**BeCdSeS (P3m1): band gap against biaxial strain in the (0001) plane**

Which biaxial strain in the (0001) plane gives BeCdSeS (P3m1) a band gap of 0.608 eV, to within 0.030 eV? Calculations with PBEsol in GPAW with local orbitals are used to find out. Consider only -3.6, -2.4, -1.2 and 0 %, since runs at any other setting are not possible here.

A first calculation at 0 % gives 0.947 eV.

The first value is too high, and it was obtained at an end of the range. Only one direction is left. Setting −2.4 % gives 0.626 eV.

The value is accepted. In total, two runs were made.